Locating the share of Se replaced by Te at which In4Se3S (single layer) reached the desired lattice parameter b

The search concerned In4Se3S (single layer): at which share of Se replaced by Te would its lattice parameter b be 7.003 Å, within 0.020 Å? It was carried out with PBE in VASP. No settings other than 0, 33.3, 66.7 and 100 % could be used for the runs.

Starting at 100 %, the calculation gave 7.376 Å. The first run used the extreme setting at one end of the available range, and its value was already too high. Only settings on one side of it could therefore bring the value down, and the next run used 33.3 %, which gave 7.106 Å. The last two runs, joined by a straight line, pointed to about 8 %. The next run was therefore made at 0 %, the nearest setting available, and gave 6.997 Å. It fell within the tolerance, so the search stopped at this point.

All calculations mentioned in this section appear below, listed in the sequence in which they were run.

```json
[
  {"share replaced (%)": 100, "b (Å)": 7.376},
  {"share replaced (%)": 33.3, "b (Å)": 7.106},
  {"share replaced (%)": 0, "b (Å)": 6.997}
]
```